Search over strain along [110] under uniaxial stress for a target transverse strain of LaLuAl2O6 (I-42m)

The aim is to find the strain along [110] under uniaxial stress at which LaLuAl2O6 (I-42m) has a transverse strain of 0.53 % to within 0.05 %. Each run is a MACE-MPA-0 calculation in MACE 0.3.16. Runs are restricted to -2, -1, +1 and +2 %, with no intermediate settings possible.

A first calculation at +2 % returns −0.51 %. The current value is too low. It is known that a crystal that is stretched in one direction usually shrinks across it. Accordingly, +1 % comes next and yields −0.26 %. By a linear estimate, the target lies at about −2.2 %. The next run uses −2 %, the nearest available, and gives 0.54 %. That matches the target of 0.53 % within the tolerance, and the search stops here.